To find the pressure that brings the lattice parameter a of YAlO3 (R-3) to 5.2430 Å within 0.0030 Å, a series of PET-OMat-S calculations was run in UPET 0.3.1. Calculations are, however, available only at 0, 2, 4 and 8 GPa, so the answer must be drawn from these settings alone.

Starting at 8 GPa, one obtains 5.1733 Å. 4 GPa is the setting taken next. The reasoning is straightforward: the value is at present too low, and pressure usually shortens the lattice parameters. At 4 GPa the calculation gives 5.2068 Å. Drawing a straight line through the two most recent results, one expects the target at roughly −0.3 GPa. At 0 GPa, the nearest available setting, the value is 5.2425 Å. This falls within the tolerance, and the search concludes after three runs.